We require the shear strain between [110] and [001] that brings the minimum direct gap of GaAs (zinc blende) to 1.29 eV (tolerance 0.01 eV). Runs were made with VASP at the HSE06 level. For this study, calculations are possible at 0, +0.75, +1.5 and +2.25 % and at no other setting.

At +1.5 % the result is 1.33 eV. This is too high, and a single run does not show which way to go, so a second run was made at +0.75 %. It gives 1.36 eV. A straight line through the last two runs reaches the target at about +2.50 %. The nearest available setting is +2.25 %, which gives 1.29 eV. This is within tolerance of the target, so the search ends after three runs.